### Choosing the biaxial strain in the (001) plane that gives SiGe (Pmm2) a target volume per atom

In this exercise we ask at which biaxial strain in the (001) plane the volume per atom of SiGe (Pmm2) reaches 21.03 Å³, within 0.05 Å³. We answer it with PET-MAD-S 1.6 calculations in UPET. Keep in mind that results can be obtained for -1.5, 0, +1.5 and +3 % only, so those are the settings we can check.

We start at 0 %. The result is 21.40 Å³.

The current value is too high, and stretching a crystal usually gives it more volume. Both together point to −1.5 % as the next setting. Running it gives 21.04 Å³. The result falls within the tolerance, so the search is finished after two runs.